Finding the biaxial strain in the (0001) plane that gives ZnCdTe2 (R3m) its wanted volume per atom

This search asks at which biaxial strain in the (0001) plane ZnCdTe2 (R3m) reaches a volume per atom of 31.30 Å³, within 0.08 Å³. VASP 6.6.1 with PBE supplies the values. The available runs use -3.6, -2.4, -1.2 and 0 %, and nothing lies in between.

A first run at 0 % returns 32.82 Å³.
The current result is too high. Since stretching a crystal usually gives it more volume, the next run moves to -1.2 %, which gives 32.30 Å³.
From a straight line through the last two points, the target lies at about -3.5 %. The nearest setting, -3.6 %, gives 31.26 Å³.
That is close enough to the target of 31.30 Å³, and the search ends here.